Finding a crystal with a specified transverse speed of sound among crystals that contain vanadium

We ask which of 12 crystals that contain vanadium has a transverse speed of sound of 3.05 km/s, within 0.10 km/s. We compute the transverse speed of sound for one candidate at a time with PET-OMAD-S in UPET.

The mean atomic mass is already known for every candidate, as listed below.

| candidate | structure | mean atomic mass (u) |
|---|---|---|
| VAlRe2 | F-43m | 112.59 |
| V3Mo | Fm-3m | 62.19 |
| VRuSi | half-Heusler | 60.03 |
| V2W2B3C | Cm | 64.25 |
| TiVB2 | Amm2 | 30.11 |
| V10SiPbB4 | I422 | 49.25 |
| VSi2 | P6_222 | 35.70 |
| Hf2VCN2 | P3m1 | 74.66 |
| Nb3VC2N2 | R3m | 47.71 |
| ZrTi2VSi4 | Pmmm | 43.78 |
| VWSi3Ge | Amm2 | 65.28 |
| VRh12Sb3 | Im-3m | 103.20 |

In earlier results for crystals that contain vanadium, a higher mean atomic mass usually accompanies a lower transverse speed of sound. Candidates are chosen with this in mind.

ZrTi2VSi4 is calculated first. The result is 3.18 km/s.

Since the value is above the target, we try Nb3VC2N2, with a higher mean atomic mass of 47.71 u. This gives 4.07 km/s.

Nb3VC2N2 does not follow the trend. Its result moves away from the target, so the mean atomic mass is not the sole guide. The search goes on. Since the value is above the target, we try VWSi3Ge, with a higher mean atomic mass of 65.28 u. This gives 4.24 km/s.

Contrary to the trend, VWSi3Ge takes us further from the target. This shows that the mean atomic mass does not decide everything. We continue. Since the value is above the target, we try VRh12Sb3, with a higher mean atomic mass of 103.20 u. This gives 2.99 km/s.

The target is met by VRh12Sb3, with 2.99 km/s. The search used four runs in total.